Which of 9 crystals that contain aluminium has a shear modulus of 100 GPa, within 2 GPa? You calculate the shear modulus for one candidate at a time with PBE in the unnamed plane-wave code.

We start from known values. The next table gives the mean nearest-neighbour distance of each candidate from earlier work.

| candidate | structure | mean nearest-neighbour distance (Å) |
|---|---|---|
| Al3As2P | P3m1 | 2.430 |
| Al3GaIn2N6 | P3m1 | 1.949 |
| Y2AlN3 | Immm | 2.243 |
| Sc4AlN5 | R-3m | 2.206 |
| Al3BP4 | P-43m | 2.178 |
| Lu2AlGaO6 | R3 | 1.984 |
| Al5AsP4 | Imm2 | 2.393 |
| Al2O3 | C2/m | 1.803 |
| Al5InSbAs3P2 | P1 | 2.461 |

Among crystals that contain aluminium, those with a larger mean nearest-neighbour distance mostly have a lower shear modulus in earlier results, and this guides our choice.

Al3BP4 comes first, with a shear modulus of 59 GPa. To raise the value, you take Al3GaIn2N6, with a smaller mean nearest-neighbour distance (1.949 Å), and obtain 84 GPa. Too low, so you choose Al2O3, whose mean nearest-neighbour distance is smaller at 1.803 Å. The calculation gives 101 GPa. The value is close enough to 100 GPa, so this crystal is the answer.